Target: an ionisation energy of 6.26 eV, within 0.10 eV, among 11 films with (110) faces. Candidates are calculated one at a time with HSE06 in VASP 6.6.1. The crystal structures were relaxed beforehand with PBE. Earlier calculations give the following values of band gap for the candidates.

```
candidate     crystal structure                   film  band gap (eV)
RuOsAs4(110)               P2/m                  5.3 Å            0.6
MgZnO2(110)              P4/mmm                  4.3 Å            2.7
GeSe2(110)                I-42d                  8.5 Å            2.4
InSb(110)           zinc blende                 14.1 Å            1.0
HfC(110)            zinc blende                  7.1 Å            1.0
InAs(110)           zinc blende                  8.7 Å            1.4
CdSe(110)           zinc blende                  6.6 Å            2.3
In2SbN(110)                   –  9 Å, N at the surface            0.2
BeS(110)            zinc blende                  5.2 Å            3.3
TiSnO4(110)              I4_1md                  9.5 Å            3.9
CdO(110)            zinc blende                 14.6 Å            1.4
```

Earlier results for films with (110) faces show that those with a larger band gap mostly have a higher ionisation energy. This guides the choice of candidates.

First candidate: InAs(110). Its ionisation energy is 5.29 eV. The value is too low. CdSe(110), with a larger band gap of 2.3 eV, comes next and gives 6.23 eV. This is the crystal that was sought. The search ends.